A survey of films with (110) faces in search of a wanted electron affinity

We want to find, among 11 films with (110) faces, one whose electron affinity is 4.874 eV to within 0.040 eV. Each candidate is calculated in turn with PBEsol in ABINIT. For each candidate the mean nearest-neighbour distance is already known from earlier calculations. These values are collected below.

| candidate | crystal structure | film | mean nearest-neighbour distance (Å) |
|---|---|---|---|
| Zn2SeS(110) | – | 8 Å, S at the surface | 2.3152 |
| Zn2TeSe(110) | – | 8 Å, Te at the surface | 2.4325 |
| Mg3Te2Se(110) | – | 12 Å, Se at the surface | 2.7324 |
| ZnSe(110) | – | 10 Å, Se at the surface | 2.4008 |
| AlP(110) | zinc blende | 7.7 Å | 2.3341 |
| GaP(110) | zinc blende | 11.5 Å | 2.3375 |
| MgTe(110) | – | 12 Å, Te at the surface | 2.8283 |
| Zn2SeO(110) | – | 8 Å, O at the surface | 2.0862 |
| Mg3Te2S(110) | – | 12 Å, S at the surface | 2.6757 |
| Zn5Se3S2(110) | – | 10 Å, S at the surface | 2.3428 |
| Zn5Se3O2(110) | – | 10 Å, O at the surface | 2.1732 |

Earlier results for films with (110) faces show that those with a larger mean nearest-neighbour distance mostly have a smaller electron affinity. This guides the choice of the next candidate.

A first calculation for Zn5Se3S2(110) yields an electron affinity of 3.993 eV.

The result is too low. Following the rule of thumb, we pick Zn2SeO(110), which has a smaller mean nearest-neighbour distance of 2.0862 Å, and obtain 4.962 eV.

The last two results, taken along a straight line, point to a mean nearest-neighbour distance of about 2.1095 Å. Among those left, Zn5Se3O2(110) with 2.1732 Å is nearest, and it gives 4.883 eV.

It matches the target of 4.874 eV, and the search stops with this crystal.